### Dependence of the band gap of Sn2S3 (Pnma) on biaxial strain in the (010) plane, with a search for a set value

The aim is to find the biaxial strain in the (010) plane that brings the band gap of Sn2S3 (Pnma) to 0.542 eV within 0.007 eV, using rVV10 calculations performed in the unnamed code. The available runs are restricted to the settings 0, +1, +2 and +3 %.

At +3 %, the first run yields 0.631 eV.

Because the initial run was made at the extreme setting and its value was too high, the search could continue in one direction only. At +1 % the value is 0.543 eV.

The target of 0.542 eV is reached at +1 %, where the result is 0.543 eV, after two runs.